Target: a volume per atom of 30.51 Å³, within 0.70 Å³. Candidates: 12 crystals of four elements. Method: PBE+rVV10L in VASP 6.6.1, one candidate per run. The candidates and their known mean atomic masses:

```
candidate,mean atomic mass (u)
ScAlGa2N4 (P-42m),33.4
HfNbCN (P4/mmm),74.4
BaSrZr2S6 (P-6m2),60.0
SrZrBr2O2 (P4mm),61.8
InBSbP (R3m),69.6
Sr2TiSnO6 (P4/mmm),43.8
BaSrZr2Te6 (P-6m2),117.3
TiRuPb2O6 (I4/m),65.9
Ba3Hf2PbO9 (P4/mmm),74.7
BaSrZr2Se6 (P-6m2),88.1
AlBAsN (R3m),31.7
Ba2Ag2BiAs (P-6m2),129.1
```

In earlier results for crystals of four elements, those with a higher mean atomic mass mostly have a larger volume per atom. The choice of candidate follows this trend.

1. The search starts with BaSrZr2S6, which gives 24.72 Å³.
2. This is too low, so the next candidate has a higher mean atomic mass: Ba3Hf2PbO9, at 74.7 u. It gives 15.21 Å³.
3. Contrary to the rule, the result for Ba3Hf2PbO9 is further from the target. Other factors besides the mean atomic mass play a part, and the search proceeds. A higher mean atomic mass should raise the result, so Ba2Ag2BiAs (129.1 u) follows and gives 30.48 Å³.

That matches the target of 30.51 Å³, so this is the crystal sought. The search ends after three runs.